The search concerned GaP (zinc blende): at which uniaxial strain along z would its pressure be -1.36 GPa, within 0.20 GPa? It was carried out with LDA in the unnamed code. Only the settings -3, -2.5, -2, -1, -0.5, +0.5, +1, +1.5, +2, +2.5 and +3 % were open to calculation.

The first run, at +3 %, gave -2.51 GPa.

The value obtained so far was too low. Since stretching a crystal lowers the pressure in it, the next run used +2.5 %, which gave -2.12 GPa.

A linear estimate from the last two runs placed the target near +1.53 %. The run was made at the nearest available setting, +1.5 %, and gave -1.31 GPa.

With this value inside the tolerance, the search was complete after three runs.